Which of 8 crystals that contain indium reaches a degree of spin polarisation near the Fermi level of 82.44 %, within 2.00 %? We answer this with LDA (VWN) in FLEUR, calculating one candidate at a time. A prior relaxation with PBE provides the crystal structures for these calculations. The mean atomic mass is available in advance for every candidate and appears in the table below.

```
candidate          mean atomic mass (u)
In2CoNi (P4/mmm)                     87
TmLuIn2 (Heusler)                   143
InCoAu2Sn (P3m1)                    137
SmLuIn2 (Heusler)                   139
InNi6Sn (P4/mmm)                     73
In3Co2Ni (P-3m1)                     87
TbInAu2 (Heusler)                   167
MnInNi2 (Heusler)                    72
```

Earlier results for crystals that contain indium show that those with a higher mean atomic mass mostly have a higher degree of spin polarisation near the Fermi level. This guides the choice among the candidates.

For In2CoNi, the first candidate, the calculation yields 21.96 %.

To raise the value, the next candidate is TbInAu2, with a higher mean atomic mass of 167 u. It gives 81.86 %.

That matches the target of 82.44 % within the tolerance, and the search ends after two runs.